We look for the biaxial strain in the (0001) plane that gives YOs2 (P6_3/mmc) a density of states near the Fermi level of 0.74 states/eV per atom, within 0.01 states/eV per atom. Each run is an LDA calculation in VASP 6.6.1. Runs were possible at a fixed set of settings only. These were -4.5, -3, -1.5 and 0 %.

The first run is at −4.5 %. It gives 0.69 states/eV per atom. With −1.5 %, the value is 0.82 states/eV per atom. This setting comes next because the first run, at one end of the range, gave a value that was too low. Only one side was left to try.

A linear estimate from the last two results points to about −3.3 %. We run the closest setting, −3 %, and get 0.74 states/eV per atom. Done. At −3 %, we get 0.74 states/eV per atom. In total, the search needed three runs.